We look for the thickness of a film with (11-20) faces at which the density of states near the Fermi level of HfWN2 (P-6m2) equals 0.461 states/eV per atom, allowing a tolerance of 0.020 states/eV per atom. The answer comes from calculations with vdW-DF-cx in SIESTA 5.4.2. The crystal structures were relaxed beforehand with PBEsol, a different method from the one used for the values here. The data set covers the settings 4.4, 5.8, 7.3 and 8.8 Å and no others.

The search starts at 4.4 Å, and the value there is 0.755 states/eV per atom.

The search began at one boundary of the settings, where the value proved too high. Moving to the only side left, it tries 5.8 Å and finds 0.667 states/eV per atom.

Going on in the same direction, the next calculation is at 8.8 Å. It gives 0.454 states/eV per atom.

This is close enough to 0.461 states/eV per atom to stop, after three runs in total.